At which strain along [001] under uniaxial stress does AgAu2Sn (Amm2) have a volume per atom of 18.42 Å³, within 0.01 Å³? This is determined with PBEsol calculations in VASP 6.6.1. Runs are possible only at 0, +1.5, +3 and +4.5 %.

Starting at 0 % gives 18.39 Å³. The value is too low. Since stretching a crystal usually gives it more volume, the next run uses +3 %, which gives 18.48 Å³. A linear estimate from the last two runs puts the target at about +1.0 %. The run at +1.5 %, the closest setting, gives 18.42 Å³. This is close enough to 18.42 Å³. The search is complete.